Goal: a band gap of 3.2 eV, within 0.2 eV. Candidates: 9 crystals of space group R3. Method: revPBE in SIESTA, one candidate per run. All structures had been relaxed with PBEsol first. That is a different method from the one used here. The candidates and their known mean atomic mass are listed here.

\begin{tabular}{lr}
\hline
candidate & mean atomic mass (u) \\
\hline
Al3BiO6 & 38.6 \\
Si3Ge3N8 & 29.6 \\
Al4Pt3Ir & 110.7 \\
NaLiNb2O6 & 31.2 \\
TaNbH2O6 & 37.2 \\
YAl3O6 & 26.6 \\
Ti3InO6 & 35.4 \\
NaLiTaNbO6 & 40.0 \\
Co3RuSi4 & 48.8 \\
\hline
\end{tabular}

Among crystals of space group R3, earlier results link mean atomic mass and band gap. A higher mean atomic mass mostly means a smaller band gap. We pick candidates on that basis. We begin with YAl3O6 and get 5.1 eV. That is too high. So a crystal with a higher mean atomic mass is next: Co3RuSi4, with 48.8 u. It gives 0.0 eV. The last two results give a straight line. The target lies at a mean atomic mass of about 34.9 u. Of the candidates left, Ti3InO6 is closest (35.4 u). It gives 0.0 eV. Below the target. The next candidate, Si3Ge3N8, has a lower mean atomic mass of 29.6 u. It gives 3.2 eV. This is the crystal we were looking for.